The aim is to identify which of 12 crystals that contain silver has a band gap of 1.870 eV, to within 0.080 eV. The band gap is calculated with r2SCAN+D3(BJ) in GPAW 26.7.0, one candidate at a time. The crystal structures used in these calculations had previously been relaxed with r2SCAN.

Each candidate is listed below together with its mean atomic mass, which is already known.

```
candidate	structure	mean atomic mass (u)
Ag3Au3Sn2	P-6m2	144
Mg2AgSb	Heusler	70
CdAgHCO3	P-6m2	40
Ag2S	Pn-3m	83
Ag4TeSe5	I4/m	95
CdAg2HgAs2S6	P1	73
Cs3AgGe4	Pmmn	100
Ba2AgSb	Heusler	126
CuAg3Au8	C222	164
Ag2Pb	antifluorite	141
GaAgHg2S4	I-42m	88
CdAgAsS3	Cc	65
```

Earlier results for crystals that contain silver show that those with a higher mean atomic mass mostly have a smaller band gap. This tendency guides the choice of candidates here.

The search begins with CuAg3Au8, for which the calculation gives 0.000 eV. This value is too low, so a crystal with a lower mean atomic mass is considered next: GaAgHg2S4, whose mean atomic mass is 88 u. It gives 0.578 eV. Since the result falls short of the target, the next candidate is chosen with a lower mean atomic mass. This is CdAgHCO3, with a mean atomic mass of 40 u, and its calculation yields 2.246 eV. A linear estimate from the last two results puts the target near a mean atomic mass of 51 u. The closest remaining candidate is CdAgAsS3 (65 u), which yields 1.926 eV. As this value is within the tolerance of the target, the search is concluded, and this crystal is the one sought.